Target: a maximum zone-centre phonon frequency without LO shift of 200.74 cm⁻¹, within 20.00 cm⁻¹, among 11 crystals of three elements. Candidates were calculated one by one with PET-MAD-S 1.6 in UPET.

The table gives the bulk modulus of each candidate, taken from earlier calculations.

```
candidate          bulk modulus (GPa)
AlRu2Mo (Heusler)                 220
Cs3RbCl4 (Im-3m)                   17
Ru3Mo3P2 (Pm)                     246
Ba3Al2Pb2 (Immm)                   30
Cu2AgSb (P3m1)                     83
TiGa6W (C2/m)                     122
Ca4ZnBi (P4mm)                     27
Nb3CN2 (P-3m1)                    243
CuAgBr2 (R3m)                      39
WMo3N4 (Fmm2)                     291
Ti4C3N (Pm-3m)                    255
```

Earlier results for crystals of three elements suggest that the maximum zone-centre phonon frequency without LO shift is mostly higher where the bulk modulus is higher, and the search uses this as a guide.

The search starts with Ru3Mo3P2, giving 444.54 cm⁻¹. The value is too high, so the next candidate, Cu2AgSb, has a lower bulk modulus (83 GPa). It yields 208.93 cm⁻¹. So this is the one, and the search is complete after two runs.